### Setting the share of Hg replaced by Be for a target bulk modulus in HgTe (zinc blende)

Calculations with PBEsol in VASP are used to find the share of Hg replaced by Be at which the bulk modulus of HgTe (zinc blende) comes to 47 GPa, within 1 GPa. The available runs cover 0, 25, 75 and 100 % and nothing in between.

The search opens at 100 %, where the result is 60 GPa. An extreme setting was tried first, and the result was too high. The settings on the far side of it do not exist, so the search turns to 25 %. This run gives 46 GPa. This lies close enough to the target to end the search.